## Finding the strain along [0001] under uniaxial stress that gives SiSn2Pb (R3m) the wanted transverse strain

The aim here is to find the strain along [0001] under uniaxial stress at which SiSn2Pb (R3m) has a transverse strain of −0.441 %, to within 0.050 %, using PBEsol in VASP. We can run calculations at -2, -1, +1 and +2 %, and at no other settings.

We start at −1 %, which gives 0.231 %. It is well established that a crystal that is stretched in one direction usually shrinks across it. With the current value too high, the sensible next choice is +2 %, and it yields −0.429 %. That meets the target: at +2 %, the result is −0.429 %, after two runs in total.